Among 10 crystals of space group R3m that contain phosphorus, we seek an elastic constant C12 of 36.15 GPa, within 2.00 GPa. Each trial is one PET-MAD-S 1.6 calculation in UPET 0.3.1.

Start from mean nearest-neighbour distance, known for each candidate from earlier calculations.

```json
[
  {"candidate": "MgSnAsP", "mean nearest-neighbour distance (Å)": 2.5516},
  {"candidate": "MgSiAsP", "mean nearest-neighbour distance (Å)": 2.3433},
  {"candidate": "GaIn4Sb2P3", "mean nearest-neighbour distance (Å)": 2.5832},
  {"candidate": "Al5Sb2P3", "mean nearest-neighbour distance (Å)": 2.4328},
  {"candidate": "Al2GaB2P5", "mean nearest-neighbour distance (Å)": 2.1310},
  {"candidate": "Ga4Sb2PN", "mean nearest-neighbour distance (Å)": 2.3073},
  {"candidate": "Al8Sb3AsP4", "mean nearest-neighbour distance (Å)": 2.4420},
  {"candidate": "In7Sb2As4P", "mean nearest-neighbour distance (Å)": 2.6467},
  {"candidate": "In4Sb2PN", "mean nearest-neighbour distance (Å)": 2.5103},
  {"candidate": "Al4Sb2PN", "mean nearest-neighbour distance (Å)": 2.3074}
]
```

Guide: in earlier results for crystals of space group R3m that contain phosphorus, the elastic constant C12 is mostly lower where the mean nearest-neighbour distance is larger.

The first candidate is Al4Sb2PN, with an elastic constant C12 of 815.03 GPa. Too high, so the next pick has a larger mean nearest-neighbour distance: In7Sb2As4P, 2.6467 Å, giving 36.50 GPa. The search ends here: this crystal is the one sought, after two runs.